Out of 13 crystals that contain lutetium, I looked for one with a transverse speed of sound of 1.741 km/s, within 0.070 km/s. Each candidate was calculated in turn using r2SCAN in VASP 6.6.1.

The mean atomic mass was already available for all the candidates and is listed below.

| candidate | structure | mean atomic mass (u) |
|---|---|---|
| LuH2 | fluorite | 59.0 |
| LuAu | CsCl type | 186.0 |
| LuRu | CsCl type | 138.0 |
| LuGa3 | Cu3Au type | 96.0 |
| LuYB4C4 | P4/m | 35.5 |
| Sr2LuFeO6 | Fm-3m | 50.2 |
| LuNiP | half-Heusler | 88.2 |
| LuAl2 | cubic Laves | 76.3 |
| LuNiSb | half-Heusler | 118.5 |
| GdLuO3 | P3m1 | 76.0 |
| LuZrHf2 | Pmm2 | 155.8 |
| LuAg | CsCl type | 141.4 |
| Lu3TlC | Pm-3m | 148.3 |

The choice of candidates was guided by earlier results for crystals that contain lutetium, in which a higher mean atomic mass is mostly accompanied by a lower transverse speed of sound.

The first candidate is LuNiSb, and its transverse speed of sound comes out as 2.658 km/s. As this is too high, a crystal with a higher mean atomic mass was needed, and LuAu, at 186.0 u, gives 1.794 km/s. Since this is within the tolerance, the search ended here with the crystal that was being looked for, having needed two runs.